This entry records a search among 11 films with (110) faces for one with an ionisation energy of 6.4 eV, to within 0.2 eV. Candidates are calculated one after another using PBE0@PBE in GPAW. The crystal structures were relaxed beforehand with PBEsol.

From previous calculations, the following values of the band gap are known for the candidates.

| candidate | crystal structure | film | band gap (eV) |
|---|---|---|---|
| NaC(110) | I4_1/acd | 7.1 Å | 5.32 |
| Na2BrCl(110) | P4/mmm | 14.4 Å | 6.60 |
| CaSO4(110) | F-43m | 9.0 Å | 6.55 |
| K2SiF6(110) | Fm-3m | 8.6 Å | 9.66 |
| Rb4HCl3(110) | P4/mmm | 12.9 Å | 4.54 |
| SiC(110) | zinc blende | 9.2 Å, H-capped | 3.63 |
| BAs(110) | zinc blende | 10.1 Å | 1.79 |
| MgWO4(110) | I4_1/amd | 9.5 Å | 6.36 |
| Pb3SeS2(110) | I4/mmm | 9.0 Å | 1.98 |
| Pb2SeS(110) | P4/mmm | 6.0 Å | 2.64 |
| BaTe(110) | – | 10 Å, Ba at the surface | 2.98 |

Earlier results for films with (110) faces show that those with a larger band gap mostly have a higher ionisation energy. This trend guides the choice of candidates here. Starting with Na2BrCl(110), the result was 7.9 eV. The result exceeds the target. The next candidate is therefore Rb4HCl3(110), whose band gap is smaller at 4.54 eV. Its result was 5.0 eV. The straight line through the two latest results met the target at a band gap of about 5.53 eV, and NaC(110), at 5.32 eV, was the nearest candidate left. It gave 6.3 eV. This identifies the crystal in question, and no further candidates were examined.